## Locating a prescribed elastic constant C13 within crystals of three elements

This search runs through 16 crystals of three elements one at a time, calculating the elastic constant C13 with r2SCAN+rVV10 in the unnamed plane-wave code, until one gives 150.5 GPa within 5.0 GPa. Earlier calculations give the mean nearest-neighbour distance of each candidate:

```
candidate        mean nearest-neighbour distance (Å)
Hf3Te5Se (R3)                                 2.7849
CdCoSe2 (P-4m2)                               2.6032
In2SeS (P-3m1)                                2.5829
Be3CdO4 (I-42m)                               1.7318
In3As2P (P3m1)                                2.5896
InCuSe2 (I-42d)                               2.4585
MgSiO3 (R3c)                                  1.8015
Zr2SeS3 (P3m1)                                2.5861
SiGeS4 (P-4m2)                                2.1928
In2AsP (P3m1)                                 2.5730
GaAlAs2 (P-4m2)                               2.4486
WMoSe4 (P-6m2)                                2.5290
W3MoS8 (P-6m2)                                2.4058
W3MoTe8 (P-6m2)                               2.7221
Be3HgO4 (I-42m)                               1.7468
SrSb2O6 (P-31m)                               2.0525
```

Earlier results for crystals of three elements show that those with a larger mean nearest-neighbour distance mostly have a lower elastic constant C13. This guides the choice of candidates. First, InCuSe2 is calculated. Result: 55.9 GPa. This is too low, so the next candidate has a smaller mean nearest-neighbour distance: MgSiO3, with 1.8015 Å. It gives 123.1 GPa. Since the value is below the target, the search moves to a smaller mean nearest-neighbour distance. Be3CdO4, at 1.7318 Å, yields 150.3 GPa. The search ends with this crystal.